## Searching crystals of space group Pmmm for a given Debye temperature

Using PBE in the unnamed code, I calculate the Debye temperature of 13 crystals of space group Pmmm one by one until one comes to 486.56 K, within 8.00 K. For each candidate, the volume per atom is known from earlier work, and I collect the values in the following table.

```
candidate,volume per atom (Å³)
ZrHfSiGeO8,11.14
NiPtW2,14.59
TiNbSi2,15.30
HfPdWSi,16.14
TiTaSi2,15.27
ZrTiSi2,16.36
HfWSiGe,16.59
Fe5Ni4Pt,11.92
HfVSi2,15.34
NbVSi2,14.52
TiVSi2,13.79
SnPb3Se2S2,28.13
Zn2NiPd,13.28
```

Earlier results for crystals of space group Pmmm show that those with a larger volume per atom mostly have a lower Debye temperature. I use this to choose the next candidate.

Starting with ZrTiSi2, I find 354.57 K. I need a higher value, so I go to a crystal with a smaller volume per atom. For ZrHfSiGeO8, with 11.14 Å³, I get 598.58 K. A straight line through the last two results puts the target at a volume per atom of about 13.54 Å³. Of the candidates left, TiVSi2 comes nearest (13.79 Å³), and it gives 487.21 K. This is the crystal I was after, which ends the search.